# A step-by-step search among crystals of space group Pmn2_1 for a target mean nearest-neighbour distance

We have 14 crystals of space group Pmn2_1. We want one with a mean nearest-neighbour distance of 2.406 Å, give or take 0.020 Å. Each candidate is calculated separately with MACE-MPA-0 in MACE. The mean atomic mass does not need to be calculated. The table below gives it for every candidate.

```
candidate    mean atomic mass (u)
CoAgSn2                     101.1
NiPdSiGe                     66.5
GaInAs2                      83.6
ZrSiSnC                      62.5
In2TeSe                     109.1
GaInSb2                     107.0
MoSiGe                       65.6
MgZnTe2                      86.2
SnSiO4                       35.1
Al3Ga3As4P2                  54.3
CoPtGe2                      99.8
GaInP2                       61.6
NbSO                         47.0
Cr2AsP                       52.5
```

For crystals of space group Pmn2_1, a higher mean atomic mass mostly goes with a larger mean nearest-neighbour distance. Earlier results show this. It helps us pick the next candidate. We start with NbSO. The calculation gives 2.144 Å. This result is too low. So we pick a crystal with a higher mean atomic mass. We choose NiPdSiGe, whose mean atomic mass is 66.5 u. It gives 2.397 Å. That is a match. The crystal meets the target of 2.406 Å, and the search ends after two runs.